At what strain along [100] under uniaxial stress does the density of Ga7AsP6 (Imm2) come to 4.23 g/cm³, within 0.01 g/cm³? Calculations with PBE in VASP answer this. The computed data cover only the settings -2, -1, 0, +1 and +2 %.

Initially, at +1 %, the value is 4.16 g/cm³. The value so far is too low. Since stretching a crystal usually lowers its density, the next run uses 0 %, which gives 4.18 g/cm³.

By a straight line through the two latest runs, the target lies at about -2.5 %, so -2 % is next, giving 4.23 g/cm³. As this lies within the tolerance, no further runs are needed. The search took three runs.